Target: a mean nearest-neighbour distance of 2.260 Å for Hf7CN6 (R-3m), within 0.002 Å. The biaxial strain in the (0001) plane is varied in PBEsol runs with VASP. Settings are limited to -2, -1, 0, +1 and +2 %.

At −2 %, the first run gives 2.230 Å. Stretching a crystal usually moves its atoms apart. With the current value too low, the next setting is −1 %, which yields 2.239 Å. A straight line through the last two runs reaches the target at about +1.3 %. The nearest available setting, +1 %, gives 2.256 Å. Right direction, not far enough. Next is +2 %, which gives 2.265 Å. The results for +1 % and +2 % lie on either side of the target 2.260 Å, but neither is within tolerance. The closest is +1 % at 2.256 Å. A straight line between the two results reaches the target at about +1.4 %.

For reference, here are all runs described above, in the order they were made:

<table>
<tr><th>strain (%)</th><th>mean nearest-neighbour distance (Å)</th></tr>
<tr><td>−2</td><td>2.230</td></tr>
<tr><td>−1</td><td>2.239</td></tr>
<tr><td>1</td><td>2.256</td></tr>
<tr><td>2</td><td>2.265</td></tr>
</table>